# Finding the pressure that gives GaInO3 (C2/m) a chosen volume per atom

I want to find the pressure at which GaInO3 (C2/m) has a volume per atom of 12.18 Å³, within 0.08 Å³. For this I use PBE in VASP 6.6.1. I can only run the calculation at 0, 2.5, 5 and 10 GPa, so I will restrict the search to these settings.

I begin at 5 GPa, which gives 12.42 Å³.

So far the result is too high, and I know that pressure lowers the volume per atom. That points me to 10 GPa. It gives 12.03 Å³. The target 12.18 Å³ lies between the results for 5 GPa and 10 GPa, which are neighbouring settings, but neither is close enough. The nearer of the two is 10 GPa, with 12.03 Å³. A straight line between them would reach the target at about 8.1 GPa.